One candidate at a time, the elastic constant C44 is calculated with SevenNet-l3i5 in SevenNet until one of 10 crystals of the Cu3Au type gives 88.95 GPa within 3.00 GPa. Known volume per atom per candidate, taken from previous calculations:

```
candidate,volume per atom (Å³)
InPt3,16.7
FePd3,14.8
FePt3,14.8
VIr3,14.2
Pt3Sn,16.8
Ir3Si,14.0
MnCu3,12.6
TiZn3,15.1
VPd3,14.9
FeNi3,11.1
```

Among crystals of the Cu3Au type, those with a larger volume per atom have mostly had a lower elastic constant C44 in earlier results. The choice follows this trend. Run 1: FeNi3. Result 119.39 GPa. Since the value is above the target, Ir3Si follows, with its larger volume per atom of 14.0 Å³. It gives 111.63 GPa. A larger volume per atom should lower the result. Candidate FePd3 (14.8 Å³) gives 86.37 GPa. Search complete after three runs: FePd3, with 86.37 GPa.